We search among 11 crystals that contain arsenic for a crystal with a band gap of 1.466 eV, within 0.060 eV. We calculate the band gap for one candidate at a time with PBE+D3(BJ) in SIESTA 5.4.2. All calculations use structures that we first relax with PBEsol. All candidates come with a known mean atomic mass, given in the following table.

| candidate | structure | mean atomic mass (u) |
|---|---|---|
| Na3AsSe4 | P-42_1c | 57.47 |
| AlGa2AsP2 | I-4m2 | 50.55 |
| In3SbAsP | Cm | 95.35 |
| Cd2AsBr | P3m1 | 94.91 |
| GaIn2SbAs2 | Imm2 | 95.16 |
| GaInAs2 | Cm | 83.60 |
| AlBAs2 | R3m | 46.91 |
| Al2Ga3Sb2As3 | R3m | 73.14 |
| Al4AsP3 | Cm | 34.47 |
| Al4Sb2AsP | Pm | 57.17 |
| Al2SbAs | R3m | 62.66 |

The choice of candidates follows a trend seen in earlier results for crystals that contain arsenic. In these, a higher mean atomic mass usually comes with a smaller band gap.

1. The first candidate is Cd2AsBr, whose band gap comes out at 0.000 eV.
2. The result lies below the target, which points to AlBAs2 with its lower mean atomic mass of 46.91 u. It yields 0.536 eV.
3. Since the result is too low, the next candidate has a lower mean atomic mass. Al4AsP3 (34.47 u) gives 1.445 eV.

This crystal fulfils the criterion, which concludes the search.